Determination of the biaxial strain in the (001) plane required for a target effective hole mass in Al2GeSe (I-42d)

The effective hole mass of Al2GeSe (I-42d) was calculated with VASP at the PBEsol level for several values of the biaxial strain in the (001) plane, until a value of 0.44 mₑ was reached within 0.01 mₑ. Only the settings -2.4, -1.6, -0.8 and 0 % could be sampled in the calculations.

A first run at 0 % gave 0.52 mₑ. The first run sat at the edge of the available settings and exceeded the target. The search therefore moved inward to -1.6 %, where the result was 0.46 mₑ. A linear estimate from the previous two runs suggests -2.13 %. Accordingly, -2.4 % was chosen as the nearest available setting, yielding 0.44 mₑ. With this value, the target is reproduced within the tolerance, and the search was terminated.